For Ba2Hf2Te3Se3 (P-6m2), we want to find the pressure at which the change in volume per atom comes to -2.813 %, within 0.300 %. We answer this with calculations using PBE in VASP. To answer this, we work with a short list of settings: 1, 2, 3 and 4 GPa. No other settings can be used for the runs.

Our first calculation is at 4 GPa, and the result is -9.456 %. A value that is too low at an extreme setting narrows the search a good deal: only the settings on one side are left. Following this, we move on to 3 GPa. The calculation gives -7.581 %. A linear estimate from the last two runs puts the target at about 0.5 GPa. The nearest setting we can use is 1 GPa, which gives -2.989 %. This is close enough to the target of -2.813 %, so the search ends after three runs.

To keep track of the steps, all runs are collected here in the order they were carried out.

| pressure (GPa) | change in volume (%) |
|---|---|
| 4 | -9.456 |
| 3 | -7.581 |
| 1 | -2.989 |